The target is a volume per atom of 20.2 Å³, within 0.5 Å³. There are 10 crystals with the rock-salt structure to choose from. Candidates are calculated one by one, using PBEsol in VASP.

The mean atomic mass is already available for all candidates. The table gives it.

```
candidate  mean atomic mass (u)
AuCl                     116.21
LiF                       12.97
CaO                       28.04
SnC                       65.36
GeC                       42.32
NiH                       29.85
InP                       72.90
SiC                       20.05
NiSb                      90.23
CeP                       85.55
```

Earlier results for crystals with the rock-salt structure show a trend. Those with a higher mean atomic mass mostly have a larger volume per atom. This guides the choice. First comes NiH. Its result is 6.2 Å³. The value falls short. So the search moves to a higher mean atomic mass. Next is NiSb, with 90.23 u. It yields 17.4 Å³. Draw a straight line through the last two results. It reaches the target near a mean atomic mass of 105.33 u. The closest remaining candidate is AuCl, with 116.21 u. Its result is 20.1 Å³. The value lies within the tolerance. The crystal we wanted has been found.